Out of 9 films with (010) faces, we want one whose ionisation energy comes to 4.33 eV, with a tolerance of 0.07 eV. The ionisation energy is computed with PBE in GPAW 26.7.0, one candidate after another.

From earlier calculations we already know the band gap of every candidate. The values are collected here:

\begin{tabular}{lrrr}
\hline
candidate & crystal structure & film & band gap (eV) \\
\hline
Na3ScCl6(010) & P2\_1/c & 3.6 Å & 2.3 \\
AlGa3InAs5(010) & Cm & 6.2 Å & 0.5 \\
CsPbI3(010) & Pnma & 7.3 Å & 2.8 \\
HfO2(010) & P2\_1/c & 7.8 Å & 1.9 \\
SiGe5(010) & Imm2 & 18.2 Å, H-capped & 0.5 \\
Pb6SeS5(010) & C2/m & 19.2 Å & 0.2 \\
Cu2GeS3(010) & Cc & 17.0 Å & 0.3 \\
BiSbO4(010) & Cmmm & 3.7 Å & 0.6 \\
Al4SbAsP2(010) & Cm & 8.1 Å & 1.1 \\
\hline
\end{tabular}

We can use a trend from earlier results here. For films with (010) faces, those with a larger band gap mostly also have a higher ionisation energy.

The first candidate is AlGa3InAs5(010), and its ionisation energy comes out as 5.09 eV.

Too high. We pick Pb6SeS5(010), whose band gap is smaller at 0.2 eV, and obtain 4.33 eV.

This is the one we were looking for, found after two runs.